Goal: find the pressure that brings the lattice parameter c of Fe2Co2N (P4/mmm) to 3.6581 Å within 0.0030 Å, using PBE calculations in VASP 6.6.1. For this check, calculations are possible at 0, 2.5, 5, 7.5 and 10 GPa only, and I cannot add intermediate settings.

My first setting was 0 GPa, which gives 3.6833 Å. It is known that pressure usually shortens the lattice parameters. The value I have is too high, so I stepped to 5 GPa on the appropriate side and obtained 3.6573 Å. That is within tolerance, so I stopped there.